Among 12 crystals of four elements, we look for a degree of spin polarisation near the Fermi level of 24 %, with a tolerance of 4 %. The degree of spin polarisation near the Fermi level is calculated with PBEsol+U in VASP, one crystal after another. The structures used here come from an earlier relaxation with PBE.

Each candidate's mean atomic mass is available in advance, as listed below.

```
candidate           mean atomic mass (u)
KGdIr2S6 (P4/mmm)                   77.3
MnFeAs2O6 (Cm)                      35.7
SrCaRu2O6 (Fm-3m)                   42.6
MnFeSb2O6 (Cm)                      45.0
SrCaRu2O6 (P4/mmm)                  42.6
MgCd2CuO4 (P3m1)                    47.1
BaSrRu2O6 (Fm-3m)                   52.3
SrRu2PbO6 (Fm-3m)                   59.3
GdMgHgPt (F-43m)                   144.3
VMnB2O6 (R-3)                       22.3
TiRuPb2O6 (Pmm2)                    65.9
SrCaFe2O6 (P4/mmm)                  33.5
```

Earlier results for crystals of four elements show that those with a higher mean atomic mass mostly have a lower degree of spin polarisation near the Fermi level. This guides the choice of candidates. We start with MgCd2CuO4, which gives 89 %. The result is above the target. Next is KGdIr2S6, with a higher mean atomic mass of 77.3 u, which gives 1 %. From the last two results, a linear estimate suggests a mean atomic mass of about 69.4 u. We take TiRuPb2O6, the nearest remaining crystal at 65.9 u, and get 21 %. This crystal meets the target of 24 %, so the search stops after three runs.